Setting the volume per atom of TaCo3 (R-3m) through the pressure

For TaCo3 (R-3m), the pressure is sought at which the volume per atom comes to 11.08 Å³ within 0.03 Å³. The runs use PBEsol in GPAW. Calculations are available only at the following settings: 0, 5, 10 and 15 GPa.

The first run, at 0 GPa, gives 11.62 Å³. It is known that pressure lowers the volume per atom. As the value is too high, the search moves to 5 GPa and obtains 11.42 Å³. A linear estimate from the last two runs points to about 13.5 GPa. The closest setting available is 15 GPa, which gives 11.07 Å³. The value falls inside the tolerance around the target, 11.08 Å³, and the search ends.